This entry looks for a change in volume per atom of 0.6 %, to within 0.1 %, among 13 point defects in crystals that contain tellurium, calculating one candidate at a time with PBEsol in the unnamed code.

Known distances to the site's neighbours of the candidates, taken from earlier calculations:

```
candidate	crystal structure	defect	mean distance to neighbours (Å)
MnCdTeSe	Cm	Sb-doped, cell of 32 atoms	2.70
Cd4TeS3	R-3m	In-doped, cell of 32 atoms	2.71
PdTe2	CdI2 type	5.56% I	2.77
Ga2Te3	I4_1md	Si-doped, cell of 30 atoms	2.58
ZnHgTeSe	R3m	Cu-doped, cell of 28 atoms	2.49
In4CuAg3Te8	P-4	Si-doped, cell of 32 atoms	2.66
MgZn5Te3S3	Pm	Ga-doped, cell of 24 atoms	2.58
Cu5Sn2Te7	C2	20% In	2.83
Ga2TeSe2	I4_1md	Bi-doped, cell of 30 atoms	2.71
ZnTe	wurtzite	Mg-doped, cell of 36 atoms	2.75
Zn5TeSe2S2	Imm2	P-doped, cell of 30 atoms	2.28
Zn3Cd3TeSe5	P3m1	Au-doped, cell of 48 atoms	2.58
Mg2InAgTe4	I-42m	Pb-doped, cell of 40 atoms	2.99
```

Guiding the choice: in earlier results for point defects in crystals that contain tellurium, those with a larger distance to the site's neighbours mostly had a larger change in volume per atom.

First candidate: Cu5Sn2Te7 with 20% In, with a change in volume per atom of 7.8 %.

The result lies above the target, so the search moves to a smaller distance to the site's neighbours. P-doped Zn5TeSe2S2, at 2.28 Å, gives -0.9 %.

The result lies below the target, so the search moves to a larger distance to the site's neighbours. Cu-doped ZnHgTeSe, at 2.49 Å, gives -1.2 %.

The result for Cu-doped ZnHgTeSe moved away from the target, against the rule of thumb, so distance to the site's neighbours is not all that counts. The search goes on. With the value too low, Si-doped In4CuAg3Te8 comes next for its larger distance to the site's neighbours of 2.66 Å, and it gives -0.9 %.

Too low. Next is PdTe2 with 5.56% I, which has a larger distance to the site's neighbours (2.77 Å), giving 0.6 %.

This is the crystal we were looking for, so the search stops here.